At what biaxial strain in the (110) plane is the mean nearest-neighbour distance of Sc3TiN4 (Pm-3m) equal to 2.206 Å, within 0.002 Å? We answer with PBE runs in VASP. Only the settings -1.5, -0.75, 0, +0.75 and +1.5 % can be used for runs.

We begin at +0.75 % and obtain 2.226 Å. With the value too high and given that stretching a crystal usually moves its atoms apart, the search moves to 0 %. Result: 2.222 Å. Not far enough yet. The next run, further along at −0.75 %, gives 2.205 Å. Within tolerance at −0.75 %, with 2.205 Å. Total: three runs. An interpolation between the runs gives about −0.706 % for exactly 2.206 Å.